Among 11 films with (11-20) faces that contain selenium, I searched for one with a minimum direct gap of 1.29 eV, within 0.08 eV. The calculations used PBEsol in VASP, one candidate per run. The mean nearest-neighbour distance of every candidate is already known from earlier calculations. I have listed them below.

```
candidate         crystal structure    film  mean nearest-neighbour distance (Å)
Ge2TeSe(11-20)                  R3m  10.1 Å                                 2.61
MgCd3Se3S(11-20)                R3m   8.5 Å                                 2.53
Sn3Te2Se(11-20)               P-3m1   8.7 Å                                 2.87
ZnSe(11-20)                wurtzite   7.9 Å                                 2.39
Mg4TeSeS2(11-20)               P3m1   6.3 Å                                 2.45
ScTlSe2(11-20)                 R-3m   5.9 Å                                 2.73
MgHgTeSe(11-20)                P3m1   8.9 Å                                 2.61
Pb2SeS(11-20)                  P3m1  10.1 Å                                 2.75
YInTeSe(11-20)                  R3m   6.3 Å                                 2.83
MgSe(11-20)                wurtzite   4.2 Å                                 2.50
Cd4Te2SeS(11-20)                R3m   6.6 Å                                 2.62
```

Among films with (11-20) faces that contain selenium, a larger mean nearest-neighbour distance mostly goes with a smaller minimum direct gap. That is what earlier results show. It guided my choice here.

The first candidate is Pb2SeS(11-20). Its minimum direct gap comes out as 1.40 eV.

The value is too high. Next came YInTeSe(11-20), with a larger mean nearest-neighbour distance of 2.83 Å. That gives 1.28 eV.

So YInTeSe(11-20) fits, with a result of 1.28 eV. I needed two runs to get there.